Which of 11 crystals that contain silicon has a minimum direct gap of 2.768 eV, within 0.200 eV? To answer this, candidates are calculated one after another using PBE in CP2K. Prior to these calculations, all structures had been relaxed using r2SCAN.

The table below lists the known mean atomic mass of each candidate.

```
candidate      structure  mean atomic mass (u)
Si3Ge2Sn            P3m1                    58
Hf3Si3N8            P31c                    52
HfSiGe2Sn4O16       Fmmm                    45
ZrSiO4             P-4m2                    31
Si3Ge3N8              C2                    30
Al2SiO5             C2/c                    20
SnSiO4            P2_1/c                    35
TiSi3O8             Fmm2                    22
TiSiO4              P321                    23
HfTiSi2O8             P2                    34
SiO2               I-42d                    20
```

For crystals that contain silicon, previous results indicate that the minimum direct gap is mostly smaller where the mean atomic mass is higher, and the search makes use of this.

1. A first calculation, for TiSiO4, returns 3.723 eV.
2. This is too high, so a crystal with a higher mean atomic mass comes next: Si3Ge3N8, whose mean atomic mass is 30 u. It gives 3.102 eV.
3. Drawing a straight line through the two latest results gives a mean atomic mass of about 34 u. HfTiSi2O8, with 34 u, is the nearest of those remaining and gives 2.728 eV.

The result is within tolerance of the target, which identifies this as the crystal sought.